Using WC in SIESTA, the minimum direct gap was calculated for one candidate at a time, to find which of 12 crystals that contain phosphorus reaches 1.940 eV, within 0.080 eV.

The table lists the mean nearest-neighbour distance of the candidates, as obtained in earlier calculations.

```
candidate	structure	mean nearest-neighbour distance (Å)
Ga5InAs3P3	P3m1	2.4211
Na3P	P6_3/mmc	2.8838
GaIn3P4	R3m	2.4876
Al3InP4	R3m	2.3928
GaInP2	R3m	2.4186
NbPO5	C2/c	1.6581
K4ZnP2	C222_1	2.8430
Al2GaAsP2	Imm2	2.3959
Al4SbP3	Cm	2.4098
Ga3As2P	P3m1	2.4185
Al5Sb2P3	R3m	2.4385
B6P	R-3m	1.7778
```

Within crystals that contain phosphorus, the mean nearest-neighbour distance and the minimum direct gap have mostly moved in opposite directions in earlier results: a larger mean nearest-neighbour distance, a smaller minimum direct gap. That helps decide where to look.

Starting with B6P, the calculated minimum direct gap is 2.385 eV. That is too high, so a crystal with a larger mean nearest-neighbour distance comes next: Al3InP4, with a mean nearest-neighbour distance of 2.3928 Å. It gives 1.963 eV. This crystal meets the target of 1.940 eV and is the one we wanted. The search took two runs.